## A screen of crystals of space group P-31m by formation energy

Here the question is which of 11 crystals of space group P-31m gives a formation energy of -1.313 eV/atom. A deviation of 0.060 eV/atom is allowed. The formation energy is calculated candidate by candidate, using PBEsol in Quantum ESPRESSO. For each candidate, the mean nearest-neighbour distance has already been calculated. The values are collected below.

| candidate | mean nearest-neighbour distance (Å) |
|---|---|
| Zr10Pb7 | 2.921 |
| Li2MnF6 | 1.861 |
| NiAuSn2 | 2.647 |
| Ta2N | 2.137 |
| La10Sn6ICl | 3.221 |
| BaSb2O6 | 2.089 |
| PbAs2O6 | 1.926 |
| ScGaCu2O4 | 1.882 |
| Zr10Ge7 | 2.723 |
| SrSb2O6 | 2.069 |
| Zr10Sn7 | 2.879 |

The choice is guided by earlier results. In crystals of space group P-31m, the mean nearest-neighbour distance and the formation energy mostly rise together. A larger mean nearest-neighbour distance points to a higher formation energy.

La10Sn6ICl is calculated first. The result is -1.012 eV/atom. This lies above the target. A smaller mean nearest-neighbour distance should help. Zr10Sn7 is taken next, with a mean nearest-neighbour distance of 2.879 Å. The result is -0.661 eV/atom. The result for Zr10Sn7 moved away from the target. This goes against the rule of thumb. So the mean nearest-neighbour distance is not all that counts. The search goes on. We need a lower result, so we take Zr10Ge7, with a smaller mean nearest-neighbour distance of 2.723 Å. The calculation gives -0.898 eV/atom. The value is too high. The next crystal, NiAuSn2, has a smaller mean nearest-neighbour distance: 2.647 Å. It gives -0.203 eV/atom. NiAuSn2 shows the limits of the guide. Its result is further from the target. The mean nearest-neighbour distance does not explain everything. The search goes on. Since the result exceeds the target, the next candidate has a smaller mean nearest-neighbour distance. I took PbAs2O6 (1.926 Å) and obtained -1.307 eV/atom. This crystal meets the target of -1.313 eV/atom. The search is complete.